This part looks for the biaxial strain in the (0001) plane that gives Ba2TlPCl2 (P-6m2) a density of 4.65 g/cm³, within 0.01 g/cm³. All runs use PBEsol in VASP. We can only run the calculation at 0, +1.5, +3 and +4.5 %.

The starting point is 0 %, with a result of 4.83 g/cm³.

So far the result is too high. We know that stretching a crystal usually lowers its density, and that points the search toward +1.5 %. The run with +1.5 % gave 4.74 g/cm³.

A linear estimate based on the last two runs gives about +3.0 %. The closest available choice is +3 %, which yields 4.65 g/cm³.

That falls within the tolerance, which finishes the search after three runs.